At which pressure does the change in volume per atom of MgZn3O4 (P3m1) reach -1.9 %, within 0.3 %? Calculations with MACE-MPA-0+D3(BJ) in MACE are used to find it. Only the settings 3, 6, 9 and 12 GPa are available for runs.

Starting at 6 GPa gives -3.9 %.

This is below the target. One run does not show which way to go, so a second run is made at 9 GPa. It gives -5.6 %.

A straight line through the last two runs reaches the target at about 2.5 GPa. The nearest available setting is 3 GPa, which gives -2.1 %.

That meets the target of -1.9 %. Search complete.